# Tuning the mean nearest-neighbour distance of TiMoCN (Cm) by biaxial strain in the (001) plane

Using SIESTA 5.4.2 with LDA, we change the biaxial strain in the (001) plane for TiMoCN (Cm) until its mean nearest-neighbour distance lies within 0.002 Å of 1.989 Å. You can run the calculation at -3.6, -2.4, -1.2 and 0 %, but at no other setting.

At 0 %, the first result is 2.018 Å.

So far the result is too high, and stretching a crystal usually moves its atoms apart. The search therefore moves to −2.4 % and obtains 1.993 Å.

The step was in the right direction but fell short. Continuing to −3.6 % gives 1.983 Å.

Result: no suitable setting. The target 1.989 Å falls between the results of the adjacent settings −3.6 % and −2.4 %, both outside the tolerance. Best is −2.4 %, with 1.993 Å, and a linear estimate gives about −2.9 %.